## Setting the band gap of MgF2 (fluorite) through the choice of volume per atom

Target: a band gap of 5.83 eV for MgF2 (fluorite), give or take 0.01 eV. The setting to find is the volume per atom. Calculations are done with PBE in VASP. The available settings are 10.412, 10.462, 10.955 and 10.956 Å³. There are no runs at any other setting.

First run, at 10.412 Å³: 6.14 eV.

We started at one end of the settings and landed too high. So the search continues on the only side left, with 10.955 Å³, giving 5.84 eV.

Inside the tolerance. The search finishes after two runs.